A wanted band gap for MgCdW2O8 (P2) by adjusting the strain along [001] under uniaxial stress

Calculations with PBE in VASP are used to find the strain along [001] under uniaxial stress at which the band gap of MgCdW2O8 (P2) equals 3.008 eV within 0.004 eV. Runs are restricted to 0, +1.2, +2.4 and +3.6 %, and the search is confined to these settings.

The search begins at 0 %, with a result of 3.093 eV.

The opening run, at the extreme setting, gave a value above the target. That leaves settings on a single side, and +2.4 % came next, with a result of 3.054 eV.

The last step went the right way but not far enough, so +3.6 % comes next. It gives 3.008 eV.

Since the result is within the tolerance, the search ends.